## Tuning the mean nearest-neighbour distance of Si2GeN4 (Pm) by pressure

Goal: find the pressure that brings the mean nearest-neighbour distance of Si2GeN4 (Pm) to 1.7610 Å within 0.0020 Å, using PBEsol calculations in GPAW. I can run the calculation at 0, 5, 10 and 15 GPa and at no other setting.

A first calculation at 10 GPa yields 1.7389 Å. The value so far is too low. Since pressure usually brings the atoms closer together, I moved to 5 GPa, which gave 1.7492 Å. From the last two runs, a linear estimate points to about −0.7 GPa, so I chose 0 GPa as the nearest available setting. It gives 1.7606 Å. This value is acceptable, and I stopped the search.